### Matching a required formation energy within crystals of space group Pmma

Which of 13 crystals of space group Pmma has a formation energy of -2.26 eV/atom, within 0.07 eV/atom? The formation energy is calculated with HSE06 in the unnamed plane-wave code, one candidate at a time.

The mean atomic mass of each candidate is already known:

| candidate | mean atomic mass (u) |
|---|---|
| IrW | 188 |
| TaVB4 | 46 |
| TaMoN2 | 76 |
| IrMo | 144 |
| CoW | 121 |
| CuW | 124 |
| TaNbN2 | 75 |
| ZrTaV4 | 79 |
| VWB4 | 46 |
| SrCaGe2O6 | 37 |
| ZrHfTiAlN | 72 |
| TaNbPd2 | 122 |
| CoMo | 77 |

Among crystals of space group Pmma, those with a higher mean atomic mass have mostly had a higher formation energy in earlier results, and the search uses this.

Starting with IrW gives a formation energy of -0.33 eV/atom.

This is too high, so the next candidate has a lower mean atomic mass: ZrTaV4, with 79 u. It gives -0.03 eV/atom.

ZrTaV4 gives a result further from the target, contrary to the rule of thumb. So more than mean atomic mass matters. Since that is too high, SrCaGe2O6, with a lower mean atomic mass of 37 u, is next. Result: -2.26 eV/atom.

That is close enough to the target, and this crystal is the one looked for.